### Finding the strain along [100] under uniaxial stress that gives Ga2O3 (C2/m) a chosen band gap

At which strain along [100] under uniaxial stress does the band gap of Ga2O3 (C2/m) reach 2.16 eV, within 0.01 eV? Calculations with PBEsol in VASP answer this. Calculations are available only at 0, +1.5, +3 and +4.5 %.

The first run, at 0 %, gives 2.21 eV. A result that is too high at an extreme setting leaves settings on one side only. The search therefore continued with +1.5 %. This run gave 2.16 eV. This is within the tolerance, and the search ended.